## Setting biaxial strain in the (0001) plane to obtain a target volume per atom for Si13Ge (R3m)

The question was which biaxial strain in the (0001) plane gave Si13Ge (R3m) a volume per atom of 20.8 Å³, within 0.1 Å³. It was answered with calculations using Tersoff in LAMMPS 22 Jul 2025. The workflow allowed runs at -2, -1, 0, +1 and +2 % and at no other settings.

The search began at 0 %, which gave 20.2 Å³. Because stretching a crystal usually gives it more volume, a result that was too low indicated which side to search next. The workflow ran +2 % and obtained 20.8 Å³. The result lay close enough to the target of 20.8 Å³, so the search stopped here.